An electron affinity of 3.28 eV, within 0.06 eV, is sought among 11 films that contain aluminium, calculating the candidates one by one with HSE06@PBE in GPAW. Structural relaxation had been carried out separately, with PBEsol.

The following table gives, for each candidate, the band gap obtained in earlier calculations.

```json
[
  {"candidate": "AlAs(110)", "crystal structure": "zinc blende", "film": "18.1 Å", "band gap (eV)": 1.6},
  {"candidate": "Al3Ga2P4N(010)", "crystal structure": "Cm", "film": "7.4 Å", "band gap (eV)": 2.3},
  {"candidate": "AlIn2SbP2(100)", "crystal structure": "Imm2", "film": "4.2 Å", "band gap (eV)": 2.0},
  {"candidate": "TaAlO4(001)", "crystal structure": "P2/c", "film": "4.9 Å", "band gap (eV)": 4.6},
  {"candidate": "AlInAsP(11-20)", "crystal structure": "R3m", "film": "16.3 Å", "band gap (eV)": 1.5},
  {"candidate": "Al3SbAs2(100)", "crystal structure": "Imm2", "film": "4.1 Å", "band gap (eV)": 2.5},
  {"candidate": "AlGaIn2O6(11-20)", "crystal structure": "R-3", "film": "7.9 Å", "band gap (eV)": 2.9},
  {"candidate": "AlGa2N3(010)", "crystal structure": "Imm2", "film": "18.9 Å", "band gap (eV)": 3.5},
  {"candidate": "Al2InAsP2(010)", "crystal structure": "Imm2", "film": "12.0 Å", "band gap (eV)": 1.4},
  {"candidate": "LiAlBr4(100)", "crystal structure": "Cmmm", "film": "16.8 Å", "band gap (eV)": 2.0},
  {"candidate": "Al5GaN6(10-10)", "crystal structure": "–", "film": "9 Å, Al at the surface", "band gap (eV)": 4.1}
]
```

For films that contain aluminium, earlier results show that a larger band gap mostly goes with a smaller electron affinity, and this guides the choice. The calculation for AlAs(110), taken first, yields 4.18 eV. Since the result is too high, AlGaIn2O6(11-20) is taken next, with its larger band gap of 2.9 eV. It gives 4.84 eV. For AlGaIn2O6(11-20), the result departs from the target despite the rule of thumb. The band gap is evidently not the only factor, and the search proceeds. Since the result lies above the target, the next candidate should have a larger band gap. The choice is Al5GaN6(10-10) (4.1 eV), giving 2.65 eV. The last two results, joined by a straight line, point to a band gap of about 3.8 eV. Of the remaining crystals, AlGa2N3(010), with 3.5 eV, is closest and gives 3.32 eV. The result meets the target of 3.28 eV within the tolerance, so this is the crystal sought.